Targeting a specified volume per atom in Ga2In2Se3S (P3m1) through control of strain along [11-20] under uniaxial stress

At what strain along [11-20] under uniaxial stress does Ga2In2Se3S (P3m1) attain a volume per atom of 26.17 Å³, to within 0.02 Å³? Calculations with SevenNet-0+D3(BJ) in SevenNet 0.13.0 are used to answer this. Calculations are available only at the following settings: -3, -2, -1 and 0 %.

At 0 %, the initial calculation yields 26.41 Å³.

The result up to this point is too high. Given that stretching a crystal usually gives it more volume, the setting -1 % is examined next. It gives 26.29 Å³.

A linear estimate from the last two runs places the target near -2.0 %. The closest setting available is -2 %, which yields 26.18 Å³.

With this result inside the tolerance, the search is complete after three runs.